Finding the share of S replaced by Se that gives FeS (single layer) the desired mean nearest-neighbour distance

At which share of S replaced by Se does the mean nearest-neighbour distance of FeS (single layer) come to 2.2060 Å, within 0.0080 Å? The question was answered with MACE-MPA-0 calculations carried out in MACE. Runs are available at 0, 25, 50, 75 and 100 % and at no other settings, which means the setting in question can only be one of these.

At 0 %, the first value obtained is 2.1724 Å. With the first run placed at an extreme setting and its result too low, the remaining choices all lay on one side of it. The search therefore continued with 25 %, and the result there was 2.1867 Å. A linear estimate from the last two results places the target near 59 %. The closest setting available is 50 %, where the value is 2.2077 Å. Since the value is within the tolerance, the search ends at this run, having used three runs in total.